### Selecting from crystals of three elements by minimum direct gap

We search 9 crystals of three elements for a minimum direct gap of 1.8 eV, within 0.1 eV, with one SCAN calculation in VASP per candidate. Structural relaxation was carried out beforehand with rev-vdW-DF2.

For all candidates, the mean atomic mass is known beforehand and listed below.

| candidate | structure | mean atomic mass (u) |
|---|---|---|
| InB7N8 | Cmm2 | 19 |
| CrWO6 | Amm2 | 41 |
| ZrSnS4 | C2/m | 56 |
| WMoS4 | P-6m2 | 68 |
| MgSnO2 | P4mm | 44 |
| WMoTe4 | Cm | 132 |
| CdSn3O4 | Cm | 67 |
| GeSnSe2 | Pmc2_1 | 87 |
| HfSnS4 | C2/m | 71 |

Among crystals of three elements, a higher mean atomic mass has mostly gone with a smaller minimum direct gap in earlier results. The choice is guided by this. First, WMoS4 is calculated, giving 1.6 eV. The value falls short of the target, so ZrSnS4, with a lower mean atomic mass of 56 u, comes next and gives 0.7 eV. Contrary to the rule of thumb, the result moved away from the target with ZrSnS4. Factors other than the mean atomic mass play a role, and we go on. Since the result is too low, we turn to a lower mean atomic mass and take InB7N8 (19 u). It gives 3.0 eV. A linear estimate from the last two results places the target at a mean atomic mass of about 38 u. The closest remaining candidate is CrWO6, at 41 u, which gives 1.8 eV. This result is within tolerance of the target, so this is the crystal sought.